I have 12 crystals of three elements to choose from, and I want one with a formation energy of -0.523 eV/atom within 0.100 eV/atom. I compute the formation energy for one candidate at a time, with PBE+U in VASP. The mean atomic mass of each candidate is already known and is listed below.

```
candidate           mean atomic mass (u)
Eu2In16Ni7 (Cmmm)                 102.08
TmV2F11 (I4/mcm)                   34.27
Eu2ErSi4 (Cmcm)                    83.36
Gd4CuSn8 (Pmm2)                   126.33
GdRe4P12 (Im-3)                    74.93
NiCu5F8 (R-3m)                     37.74
MnSeO5 (C2/c)                      30.56
Gd6Cd4Ni13 (Im-3m)                 93.75
Gd3SbO7 (Cmcm)                     64.14
Gd3ReC7 (Cmcm)                     67.46
NiSnF4 (C2/c)                      42.23
MnCuF5 (P2_1/c)                    30.50
```

Earlier results for crystals of three elements show that those with a higher mean atomic mass mostly have a higher formation energy, and I used this to guide my choice. First I calculated NiCu5F8, and the formation energy is -1.512 eV/atom. The value is too low. So the next pick is Gd3SbO7, whose mean atomic mass is higher, at 64.14 u. It gives -3.348 eV/atom. The result for Gd3SbO7 moved away from the target, against the rule of thumb, so the mean atomic mass is not all that counts. I continue the search. Since the result is too low, I moved to Gd4CuSn8, whose mean atomic mass is higher at 126.33 u. The result is -0.527 eV/atom. This crystal is the one that matches the target of -0.523 eV/atom, so the search is complete.